Target minimum direct gap for MoSeS (single layer): a scan over biaxial strain in its plane

At which biaxial strain in its plane does MoSeS (single layer) have a minimum direct gap of 1.533 eV, to within 0.020 eV? We address this with PBEsol calculations in VASP. Calculations could be carried out at -1, 0, +1 and +2 % and at no other settings.

Run one is at 0 %, with a result of 1.702 eV. The result is above the target. With only one point, the direction is unknown. A run at −1 % gives 1.710 eV.

Reversing direction, we run at +1 %. It returns 1.598 eV. By a linear estimate, the target lies at roughly +2.2 %. The run is made at +2 %, the nearest available setting. It returns 1.494 eV. No setting meets the target of 1.533 eV. The neighbouring settings +1 % and +2 % give results on either side of it, but neither lies within the tolerance. The closer of the two is +2 %, with 1.494 eV. A straight line between the two results reaches the target at about +1.6 %.